We have 16 films that contain gallium and want the one whose minimum direct gap is 1.41 eV, give or take 0.07 eV. Each candidate is calculated separately with PBEsol in VASP 6.6.1.

The mean nearest-neighbour distance of every candidate is available from previous calculations, listed below.

```
candidate,crystal structure,film,mean nearest-neighbour distance (Å)
Al2GaInP4(010),Cm,7.9 Å,2.359
AlGa2As2P(010),Imm2,17.8 Å,2.386
AlGa2AsP2(100),I-4m2,7.8 Å,2.353
GaIn3P4(010),Cm,10.2 Å,2.436
GaInP2(11-20),P3m1,4.0 Å,2.339
AlGaB2N4(010),Cm,5.7 Å,1.584
Al3Ga2As4P(100),I-4m2,4.0 Å,2.372
NbGaO4(010),Cmmm,6.7 Å,1.924
GaBN2(11-20),P3m1,7.2 Å,1.603
Al2Ga2SbAs3(11-20),R3m,8.2 Å,2.465
GaAlSb2(100),P-4m2,15.2 Å,2.648
GaInAsN(11-20),P3m1,3.7 Å,2.030
Ga2PN(11-20),P3m1,3.5 Å,1.941
Al3Ga2Sb4As(11-20),R3m,8.6 Å,2.589
GaBP2(11-20),R3m,3.5 Å,1.978
ScGaO3(100),C2/m,18.8 Å,1.886
```

A rule of thumb from earlier work on films that contain gallium: where the mean nearest-neighbour distance is larger, the minimum direct gap is mostly smaller. This guides the choice here.

First up is AlGa2AsP2(100), with a minimum direct gap of 1.56 eV. To bring the value down, the next candidate needs a larger mean nearest-neighbour distance. That is GaIn3P4(010), with 2.436 Å, which gives 1.40 eV. So this crystal is the one, found after two runs.